## Setting the density of LaAlO3 (cubic perovskite) through the biaxial strain in the (111) plane

Take LaAlO3 (cubic perovskite). We change its biaxial strain in the (111) plane until the density is 6.73 g/cm³, within 0.02 g/cm³. The calculations are PBEsol, done in VASP. The catch is that runs exist for -2, -1, 0, +1 and +2 % and for nothing in between.

First try: +2 %. That gives 6.42 g/cm³. Right now we are too low. From physics, stretching a crystal usually lowers its density. So the next run should use 0 %. That run gives 6.62 g/cm³. Draw a straight line through the last two runs. It hits the target at about -1.1 %. The nearest setting we can use is -1 %, and it gives 6.72 g/cm³. That result falls inside the tolerance. The search ends here, with three runs in total.